Target: a band gap of 1.347 eV within 0.200 eV. Candidates: 11 crystals of two elements. Calculations: HLE17, VASP 6.6.1, one at a time. The crystal structures were relaxed beforehand with r2SCAN+rVV10.

The mean atomic mass of each candidate is already known:

```
candidate         mean atomic mass (u)
ZnS (Cmcm)                        48.7
BP (P6_3/mmc)                     20.9
BN (Fmm2)                         12.4
NiO (rock salt)                   37.3
SnO (Pmn2_1)                      67.4
BN (wurtzite)                     12.4
SnS (Cmcm)                        75.4
BN (P6_3/mmc)                     12.4
BN (zinc blende)                  12.4
BN (P-6m2)                        12.4
Si2Te (Cmcm)                      61.3
```

Earlier results for crystals of two elements show that those with a higher mean atomic mass mostly have a smaller band gap. This guides the choice among the candidates.

First, BN (P6_3/mmc). Result: 5.173 eV.

Too high. Next candidate, higher in mean atomic mass: ZnS (48.7 u), with 1.363 eV.

This crystal is the one sought, and the search ends.